Screening crystals that contain oxygen for a chosen onset of strong absorption

Among 12 crystals that contain oxygen, I searched for one with an onset of strong absorption within 0.090 eV of 5.428 eV, calculating the candidates one at a time with HSE06 in VASP. For each candidate, the minimum direct gap is already known from earlier calculations. I collect these values in the following table.

| candidate | structure | minimum direct gap (eV) |
|---|---|---|
| Ba3SnO4 | Amm2 | 3.2 |
| HfGeO3 | cubic perovskite | 2.9 |
| Rb2KNb3O9 | P3m1 | 4.3 |
| Ba2SnO4 | I4/mmm | 4.8 |
| Mg5HgO6 | P-6m2 | 1.1 |
| Ba3CdO4 | Amm2 | 1.6 |
| KNbO3 | R3m | 4.9 |
| SiO2 | P3_221 | 8.0 |
| ZrGe2SnO6 | P4/mmm | 2.8 |
| SrSnO3 | Imma | 3.6 |
| VCuO3 | R-3 | 1.8 |
| AlCuO2 | P6_3/mmc | 4.0 |

I relied on a trend seen in earlier results for crystals that contain oxygen: where the minimum direct gap is larger, the onset of strong absorption is mostly higher as well. I started with Ba3CdO4, which gives 3.547 eV. Since the result is too low, the next candidate has a larger minimum direct gap. I chose SrSnO3 (3.6 eV), which gives 4.945 eV. A straight line through the last two results puts the target at a minimum direct gap of about 4.3 eV. Of the remaining candidates, Rb2KNb3O9 comes nearest, at 4.3 eV. It gives 5.032 eV. The linear estimate from the last two results is a minimum direct gap of about 7.5 eV. Among the remaining crystals, SiO2 with 8.0 eV is nearest, and its result is 9.627 eV. A straight line through the last two results puts the target at a minimum direct gap of about 4.6 eV. Of the remaining candidates, Ba2SnO4 comes closest (4.8 eV), and it gives 5.368 eV. I therefore take this crystal as the answer to the search, after five runs in total.